Search among crystals that contain oxygen for a prescribed effective electron mass

The effective electron mass of 9 crystals that contain oxygen is computed candidate by candidate at the vdW-DF-cx level in SIESTA until a value of 0.48 mₑ within 0.03 mₑ is obtained. Below, the candidates are given with the minimum direct gap known from earlier calculations.

| candidate | minimum direct gap (eV) |
|---|---|
| Sc2GeSnO7 (Cm) | 3.15 |
| CaH12Br2O6 (P321) | 4.37 |
| LaIO (P4/nmm) | 3.22 |
| MgZn2CdO4 (Amm2) | 0.79 |
| ZnSnO3 (Amm2) | 0.51 |
| Ta2O5 (C2/c) | 3.29 |
| Ca3ZnO4 (Pmm2) | 2.21 |
| GaInCu2O4 (P-3m1) | 0.87 |
| GePbO2 (Cm) | 1.34 |

Earlier results for crystals that contain oxygen show that a larger minimum direct gap mostly goes with a larger effective electron mass, and this trend is used to guide the choice of candidates. Calculation of the first candidate, ZnSnO3, gives 0.24 mₑ. As the result is too low, GePbO2 is calculated next, its minimum direct gap of 1.34 eV being larger. It yields 0.49 mₑ. GePbO2 gives 0.49 mₑ and thus meets the target, so no further candidates are calculated after two runs.